Finding the biaxial strain in the (100) plane that gives GaAl3As4 (Amm2) a target maximum zone-centre phonon frequency without LO shift

The goal is a maximum zone-centre phonon frequency without LO shift of 368 cm⁻¹, within 1 cm⁻¹, for GaAl3As4 (Amm2), and the setting we vary is the biaxial strain in the (100) plane. All runs use PET-MAD-S 1.6 in UPET. The settings open to us are -2.4, -1.2, 0, +1.2 and +2.4 %, and no runs are possible in between.

The search begins at 0 %, where the value is 379 cm⁻¹.

Because the result is too high and the trend is not yet known, a second calculation follows at +1.2 %, with 373 cm⁻¹.

The linear estimate from the last two runs is about +2.2 %. The closest setting we can use is +2.4 %, which yields 368 cm⁻¹.

This lies within the tolerance of the target, so the search ends here, after three runs.